The question was which of 14 crystals that contain lead reaches a formation energy of −1.0431 eV/atom within 0.0700 eV/atom, and we answered it by calculating one candidate at a time with LAK in VASP 6.6.1.

For each candidate the mean atomic mass was known beforehand, as the table shows.

```
candidate                   mean atomic mass (u)
CsPbCl3 (cubic perovskite)                 89.29
CdPbS2 (P4/mmm)                            95.93
ZrAl2PbO6 (R32)                            44.84
ScTaPb2O6 (Pmm2)                           73.63
BaPbO3 (Imma)                              78.51
Pb2O3 (P2_1/c)                             92.48
TlPbI3 (Cmcm)                             158.46
TaPb2BiO6 (R-3)                            90.03
Cs4SnPb3Br12 (Im-3m)                      111.54
Zr2SnPb3O9 (Cm)                            71.12
SrTi2PbO6 (P4/mmm)                         48.65
HfTiPb2O6 (P4/mmm)                         73.68
PbTiO3 (P4mm)                              60.61
PbBIF4 (F-43m)                             60.13
```

Among crystals that contain lead, a higher mean atomic mass has mostly gone with a higher formation energy in earlier results, and this guides which candidate to try.

We started with BaPbO3, which gives −1.9955 eV/atom.

Too low, so a higher mean atomic mass was needed next. Cs4SnPb3Br12, with a mean atomic mass of 111.54 u, yields −1.6211 eV/atom.

The value is below the target, and the next candidate therefore has a higher mean atomic mass. For TlPbI3, with 158.46 u, the result is −1.0149 eV/atom.

The result falls within the tolerance, so this is the crystal the search was looking for.